Pressure needed for a target lattice parameter c of GaInBi2O6 (P-6m2)

Which pressure brings the lattice parameter c of GaInBi2O6 (P-6m2) to 12.164 Å, within 0.007 Å? Calculations with PET-MAD-S 1.6, done in UPET, settle this. The choice of setting is limited to 0, 1.5, 3 and 6 GPa.

The first run, at 0 GPa, gives 12.307 Å. Result so far: too high. From physics, pressure usually shortens the lattice parameters. The search therefore continues with 3 GPa, which gives 12.232 Å. A straight line through the last two runs reaches the target at about 5.7 GPa. The nearest available setting is 6 GPa. It gives 12.163 Å. The target 12.164 Å is met within the tolerance. The search ends here.